At what share of Al replaced by Ga does the band gap of Al4SbAs3 (P-43m) come to 0.47 eV, within 0.03 eV? To find out, calculations were run with r2SCAN in GPAW. Calculations are available only at the settings 0, 25, 50, 75 and 100 %.

The first run, at 50 %, gives 0.85 eV.

This is too high. A single run does not show which way the setting should move, so a second run is made at 0 %. It gives 1.09 eV.

Since the previous step led away from the target, the next setting, 100 %, lies on the opposite side. The result is 0.47 eV.

The result falls within the tolerance, which ends the search after three runs.